# Finding the biaxial strain in the (001) plane at which YScAlN3 (Imm2) reached a chosen minimum direct gap

Using PBEsol in VASP, we searched for the biaxial strain in the (001) plane at which the minimum direct gap of YScAlN3 (Imm2) came to 1.131 eV, within 0.020 eV. Runs were possible only at the settings 0, +1.2, +2.4 and +3.6 %, so the calculations were limited to these values.

A first run was made at 0 %. It gave 1.016 eV. With the first result too low at the outermost setting, only one direction was left to search. I then ran +1.2 %, and it gave 1.133 eV. Since this lay within the tolerance, no further runs were needed, and two runs had been made in total.